A crystal with an ionisation energy of 5.42 eV within 0.06 eV is sought among 11 films with (11-20) faces. The calculations, performed one candidate at a time, employ HSE06@PBE in GPAW. All calculations were performed on structures previously relaxed at the r2SCAN level. Previously calculated values of the band gap are available for all candidates and are reported in the table that follows.

```
candidate         crystal structure             film  band gap (eV)
Mg4Se3S(11-20)                P-6m2            6.7 Å           3.20
Ga2AsP(11-20)                   R3m           11.8 Å           1.64
MgHfIn2O6(11-20)              P-3m1            7.0 Å           3.37
NaSbO3(11-20)                   R-3            5.3 Å           4.03
Zn2BeSeS2(11-20)               P3m1            7.5 Å           3.67
MgZnTe2(11-20)                 P3m1            4.4 Å           3.61
MgBe2As2(11-20)               P-3m1            3.8 Å           2.47
AlGaInAs3(11-20)               P3m1            4.1 Å           2.41
SiGe3(11-20)                    R3m  7.9 Å, H-capped           1.79
MgHgSe2(11-20)                  R3m            8.6 Å           2.17
InP(11-20)                 wurtzite            4.2 Å           2.70
```

Among films with (11-20) faces, previous calculations indicate that a larger band gap generally accompanies a higher ionisation energy, and the selection is made accordingly. For the first candidate, Mg4Se3S(11-20), the calculation yields 6.11 eV. This result is too high, so a crystal with a smaller band gap is chosen next: MgBe2As2(11-20), with a band gap of 2.47 eV. It gives 5.67 eV. A linear estimate places the target at a band gap of about 2.06 eV. Among the candidates still available, MgHgSe2(11-20) (2.17 eV) lies nearest and returns 6.36 eV. For MgHgSe2(11-20), the value departed from the target against expectation, so the band gap alone does not determine the outcome. The search proceeds nonetheless. With the result too high, Ga2AsP(11-20) is selected for its smaller band gap (1.64 eV). Its calculated value is 5.46 eV. Accordingly, this is the crystal in question, and the search ends here.